**Locating a desired mean nearest-neighbour distance among crystals that contain gallium**

This search covered 12 crystals that contain gallium and sought a mean nearest-neighbour distance of 1.945 Å, within 0.020 Å. Each candidate was calculated individually with RPBE using SIESTA 5.4.2. The table below gives the known mean atomic mass of each candidate.

| candidate | structure | mean atomic mass (u) |
|---|---|---|
| GaB2Sb3 | P3m1 | 76.10 |
| ScGaCu2O4 | P-3m1 | 38.22 |
| Al3Ga3Ni2Pt2 | Pm | 79.77 |
| GaIn3P4 | R3m | 67.26 |
| Ga3SbAs2 | P3m1 | 80.13 |
| Ga2PN | P3m1 | 46.11 |
| Cr3GaN | Pm-3m | 47.94 |
| AlGa6InP8 | Pm | 50.50 |
| GaAs | wurtzite | 72.32 |
| Ga3AlN4 | Pm | 36.52 |
| GaAs | zinc blende | 72.32 |
| YGa3N4 | Pm | 44.26 |

The selection relied on a trend observed earlier for crystals that contain gallium: where the mean atomic mass was higher, the mean nearest-neighbour distance was mostly larger as well.

For Al3Ga3Ni2Pt2, calculated first, the mean nearest-neighbour distance came out as 2.511 Å. The result exceeded the target, so a candidate with a lower mean atomic mass was calculated next. For YGa3N4, with 44.26 u, the result was 2.011 Å. A linear estimate based on the last two results gave a mean atomic mass of about 39.57 u. The candidate ScGaCu2O4, with 38.22 u, was closest and resulted in 1.942 Å. This crystal was accordingly the one sought, and no further candidates were examined after three runs.